We seek, among 13 crystals of space group P6_3/mmc, a crystal whose minimum direct gap equals 0.87 eV to within 0.08 eV. Each candidate is computed in turn with r2SCAN+D3(BJ)-ATM in the unnamed plane-wave code. Earlier calculations give the volume per atom of each candidate, as listed below.

```
candidate  volume per atom (Å³)
AlCuSe2                   21.65
CuScO2                    12.61
GaTe                      30.70
ScAuO2                    13.70
InSe                      29.87
AlCuO2                     9.82
Ga2O3                     10.14
WO2                       11.50
InTe                      36.33
LiO                        7.84
WS2                       18.21
LaAgO2                    19.30
AlCuS2                    18.27
```

Within crystals of space group P6_3/mmc, previous results link a larger volume per atom mostly to a smaller minimum direct gap. The next candidate is chosen with this in mind.

Starting with LaAgO2 yields 3.41 eV. Next is InTe, whose volume per atom of 36.33 Å³ is larger. Its result is 0.83 eV. Matching the target of 0.87 eV, this crystal is the one sought, found after two runs.